**A wanted elastic constant C33 among crystals of space group I-4m2**

Target: an elastic constant C33 of 54 GPa, within 10 GPa. Candidates: 13 crystals of space group I-4m2. I calculate them one by one with SevenNet-0+D3(BJ), in SevenNet 0.13.0. Known volumes per atom of the candidates, from earlier calculations:

| candidate | volume per atom (Å³) |
|---|---|
| Lu2AsPO8 | 12.011 |
| ScTaSi2O8 | 10.485 |
| ZrHfO4 | 14.387 |
| In3As2P | 27.287 |
| Hf2SiSnO8 | 11.997 |
| LaTaSi2O8 | 11.860 |
| Be4CdSe5 | 18.809 |
| ZrHfGe2O8 | 11.873 |
| Al3As2P | 21.868 |
| CdHg4Te5 | 35.166 |
| ScTaGe2O8 | 11.376 |
| Sc2AsPO8 | 11.166 |
| CdHg4S5 | 25.897 |

I rely on a trend seen in earlier results for crystals of space group I-4m2: a larger volume per atom usually means a lower elastic constant C33. Be4CdSe5 comes first. It gives 99 GPa. Too high. Moving to a larger volume per atom, the next choice is Al3As2P (21.868 Å³), which yields 115 GPa. The rule of thumb fails for Al3As2P: its result moved away from the target. The volume per atom alone is not enough. I continue. Next, CdHg4S5, picked for its larger volume per atom of 25.897 Å³ because the last value was too high. It returns 59 GPa. That matches 54 GPa, so the search ends here.